# Matching a wanted minimum direct gap within crystals that contain zirconium

The aim is to find, among 15 crystals that contain zirconium, one with a minimum direct gap of 2.019 eV to within 0.100 eV. Each candidate is calculated in turn with LDA (VWN) in FLEUR MaX-R8.1. All crystals entered the calculations in structures previously relaxed with PBE+D3(BJ).

The known mean atomic mass of all candidates is listed in the following table.

| candidate | mean atomic mass (u) |
|---|---|
| ZrCl4 (P2/c) | 46.60 |
| ZrSnS4 (P-3m1) | 56.36 |
| ZrS2 (P2_1/c) | 51.78 |
| ZrS2 (P4_2/nmc) | 51.78 |
| ZrPtS4 (P3m1) | 69.09 |
| ZrHf3S8 (C2/m) | 73.60 |
| ZrPtS4 (C2/m) | 69.09 |
| ZrSeS (P3m1) | 67.42 |
| ZrTiO4 (P-3m1) | 33.85 |
| ZrHfS4 (P2/m) | 66.33 |
| ZrHfS4 (P-3m1) | 66.33 |
| ZrHfO4 (P-3m1) | 55.62 |
| ZrSnSeS3 (P3m1) | 64.18 |
| ZrSeS (P-3m1) | 67.42 |
| ZrNCl (R-3m) | 46.89 |

For crystals that contain zirconium, earlier results link a higher mean atomic mass to a smaller minimum direct gap in most cases. Candidates are picked with this in mind.

First, ZrPtS4 (P3m1): the result is 1.064 eV.

To raise the value, the next candidate has a lower mean atomic mass. This is ZrSnS4 at 56.36 u, giving 1.381 eV.

The result falls short of the target. We move to a lower mean atomic mass and take ZrS2 (P2_1/c) (51.78 u), which yields 0.907 eV.

With ZrS2 (P2_1/c), the result moved away from the target despite its mean atomic mass. The mean atomic mass is therefore not all that counts, and we continue. To raise the value, the next candidate has a lower mean atomic mass. This is ZrCl4 at 46.60 u, giving 3.468 eV.

The result exceeds the target. We move to a higher mean atomic mass and take ZrNCl (46.89 u), which yields 2.067 eV.

The target is met by ZrNCl, at 2.067 eV.